We searched for the share of Mo replaced by V that brought the volume per atom of Mo (bcc) to 13.5 Å³, within 0.1 Å³, using PBEsol calculations in Quantum ESPRESSO 7.5. Runs could be carried out only at 0, 25, 50, 75 and 100 %.

Starting at 100 %, the calculation returned 12.9 Å³. The first result, obtained at the end of the available range, was too low. Only one direction was left to search, and 75 % was tried next. It gave 13.5 Å³. The search ended at 75 %, where the result of 13.5 Å³ met the target. It had taken two runs.